This brief searches 12 crystals that contain tin for a minimum direct gap of 2.168 eV within 0.090 eV. Candidates are calculated one by one with optB86b-vdW in VASP. The crystal structures had been relaxed beforehand with PBE. Each candidate's mean atomic mass is known in advance:

\begin{tabular}{lrr}
\hline
candidate & structure & mean atomic mass (u) \\
\hline
HfSn2O6 & P-3m1 & 56.9 \\
SnC & R3m & 65.4 \\
WSnO5 & Pm & 54.6 \\
Si5GeSn2 & Pm & 56.3 \\
SnBrCl & P4/nmm & 78.0 \\
Sr2ZrSnO6 & Pmna & 48.1 \\
SnTe2O6 & Pa-3 & 52.2 \\
SnSe2O6 & Pa-3 & 41.4 \\
SnSiO4 & P2\_1 & 35.1 \\
Rb2Sn2I3Cl3 & Pmmm & 89.5 \\
HfSnO4 & I4\_1md & 60.2 \\
Sn2SeS3 & Ima2 & 68.8 \\
\hline
\end{tabular}

In crystals that contain tin, as earlier results show, a smaller minimum direct gap mostly accompanies a higher mean atomic mass. The search uses this as a guide. A first calculation, for Rb2Sn2I3Cl3, gives 0.224 eV. That is too low. The next candidate has a lower mean atomic mass: HfSnO4 (60.2 u), which gives 2.048 eV. The straight line through the two latest results meets the target at a mean atomic mass near 58.3 u. The next candidate, HfSn2O6 (56.9 u), returns 2.130 eV. The result is close enough to the target, and the search among crystals stops here.